It is asked which of 12 crystals that contain vanadium has a Young's modulus of 96.34 GPa, within 8.00 GPa. The Young's modulus is calculated with SevenNet-0 in SevenNet for one candidate at a time. The table below lists the formation energy of the candidates, as obtained in earlier calculations.

```
candidate,structure,formation energy (eV/atom)
VMnAs2,P-3m1,-0.35
VMo3Si4Ge4,Imm2,-0.34
NbVSi4,C2/m,-0.43
Hf2Ti2VN5,R3m,-1.59
V2W3C5,P-6m2,-0.22
V5W3Ge,Fmm2,-0.17
HfTa2V4N7,C2/m,-1.14
VRuSi4,P4/mmm,-0.31
VMnBi2,P-3m1,0.28
VNiSiGe,Pm,-0.34
Ta4NbVN6,P-6,-0.91
VCr2N3,P-6m2,-0.68
```

In earlier results for crystals that contain vanadium, the Young's modulus mostly falls as the formation energy rises, a higher formation energy going with a lower Young's modulus. This trend guides the selection. The calculation is first performed for V2W3C5, yielding a Young's modulus of 313.59 GPa. A crystal with a higher formation energy is needed because the last value is too high. The choice falls on VMnBi2 (formation energy 0.28 eV/atom), which gives 54.38 GPa. To raise the result, a crystal with a lower formation energy is required, and V5W3Ge, with -0.17 eV/atom, is selected. It gives 97.74 GPa. The result lies within the tolerance of the target, so this is the crystal that was looked for, and the search is concluded after three runs.